For PbSe (rock salt), which share of Se replaced by S gives a density of 8.070 g/cm³ within 0.030 g/cm³? Calculations with r2SCAN in the unnamed code decide. Given: calculations can be carried out at 0, 25, 50, 75 and 100 % and at no intermediate or further setting.

First result, at 50 %, is 7.747 g/cm³. The value is too low. One run does not give the direction, so a second run follows at 100 %: 7.436 g/cm³. Wrong direction. Next run on the other side, at 25 %: 7.899 g/cm³. Since the last step did not go far enough, the next run is further on, at 0 %. Result: 8.050 g/cm³. The target is 8.070 g/cm³, and this result is within the tolerance. Total: four runs.